# Searching crystals of space group P4/mmm for a crystal with the formation energy I need

Among 12 crystals of space group P4/mmm, I looked for one with a formation energy of -1.425 eV/atom (within 0.100 eV/atom), calculating the candidates one after another with PBE in GPAW 26.7.0.

The candidates and their mean nearest-neighbour distances, as obtained in earlier calculations, are as follows:

| candidate | mean nearest-neighbour distance (Å) |
|---|---|
| CsHg4As3 | 2.9485 |
| Sr3Ti2SnO9 | 2.1403 |
| Ba2VAlSe6 | 2.7106 |
| TaNbC2 | 2.2322 |
| WGeO4 | 2.1117 |
| ScGa5Co | 2.5792 |
| HfMoSi4 | 2.6482 |
| TlCuPb2O5 | 2.1853 |
| Li2BrCl | 2.6641 |
| Sr2TaVO6 | 2.1546 |
| Sr3Fe2CuO6 | 2.1347 |
| PdW | 2.7261 |

Since earlier results for crystals of space group P4/mmm show that a larger mean nearest-neighbour distance mostly comes with a higher formation energy, that relation is used to decide which candidate to try.

1. The search begins with TaNbC2, for which the formation energy is -0.650 eV/atom.
2. That is too high, so the next candidate should have a mean nearest-neighbour distance that is smaller: WGeO4, with 2.1117 Å. It gives -1.404 eV/atom.

This is the crystal we were looking for, so the search stops here.